# In-plane Young's modulus across single layers: locating a match

One candidate at a time, PBEsol calculations in GPAW 26.7.0 give the in-plane Young's modulus of 9 single layers until one reaches 69.6 N/m, within 4.0 N/m.

For each candidate, earlier calculations have already given the mean nearest-neighbour distance:

```
candidate  mean nearest-neighbour distance (Å)
ScCl3                                    2.474
ZnAl2S4                                  2.260
ScSnSbTe4                                2.921
Cs2S                                     3.342
PtO2                                     2.025
Sc2Te3                                   2.849
InF                                      2.306
Al3BP4                                   2.059
SnTe                                     2.879
```

In earlier results on single layers, mean nearest-neighbour distances and in-plane Young's moduli mostly move in opposite directions: a larger mean nearest-neighbour distance, a lower in-plane Young's modulus. That guides the choice.

1. To begin, ZnAl2S4 was calculated. It gives 116.5 N/m.
2. Too high. A crystal with a larger mean nearest-neighbour distance comes next: Sc2Te3, at 2.849 Å. It gives 66.4 N/m.

With this result, the crystal sought is identified.